The goal is a density of 5.77 g/cm³ for EuZnCdP2 (P3m1), within 0.02 g/cm³. We vary the biaxial strain in the (11-20) plane and calculate with MACE-MPA-0 in MACE 0.3.16. Calculations are available only at -3, -1.5, 0, +1.5 and +3 %.

We start at +1.5 %. This gives 5.87 g/cm³.

Because stretching a crystal usually lowers its density, a result that is too high points to +3 %. That setting gives 5.76 g/cm³.

The target is reached within the tolerance. In total, two runs were made.

An interpolation between the runs places exactly 5.77 g/cm³ at about +2.86 %.